This section describes a search among 13 crystals of space group P4/mmm for a maximum zone-centre phonon frequency without LO shift of 154 cm⁻¹ (tolerance 20 cm⁻¹). Candidates were calculated sequentially with LDA in Quantum ESPRESSO. The mean atomic mass of each candidate is already known and is listed below.

| candidate | mean atomic mass (u) |
|---|---|
| HfTiCN | 63.09 |
| Al2AsN | 35.72 |
| TiAl | 37.42 |
| LiBr2F | 46.44 |
| ZrPbSeO2 | 81.88 |
| KNaH2 | 16.03 |
| ScInN2 | 46.95 |
| InAg | 111.34 |
| Co2IrSi3 | 65.72 |
| TaRh | 141.93 |
| Cd2SeS | 83.96 |
| TiTaCN | 63.71 |
| TaPt | 188.01 |

The choice of the next candidate draws on earlier results for crystals of space group P4/mmm, in which a higher mean atomic mass was mostly accompanied by a lower maximum zone-centre phonon frequency without LO shift.

We began with KNaH2, obtaining a maximum zone-centre phonon frequency without LO shift of 856 cm⁻¹. Since the result is too high, a candidate with a higher mean atomic mass was selected, namely TaPt (188.01 u), which gives 167 cm⁻¹. Its value matches the target of 154 cm⁻¹ within the tolerance, so this is the crystal being looked for.